For CrB (Cmcm), the biaxial strain in the (001) plane is varied until the calculated Fermi velocity equals 3.301 ×10⁵ m/s within 0.010 ×10⁵ m/s. All runs use PBEsol in FLEUR. Calculations are available only at the settings -1.6, -0.8, 0, +0.8 and +1.6 %.

The first run, at 0 %, gives 3.422 ×10⁵ m/s. A second point is needed, as the value is too high but one run cannot show which way to go. At −1.6 %, the result is 3.520 ×10⁵ m/s. A straight line through the last two runs reaches the target at about +1.98 %. The nearest available setting is +1.6 %, which gives 3.302 ×10⁵ m/s. Since this value is within the tolerance of the target value, no further runs are needed.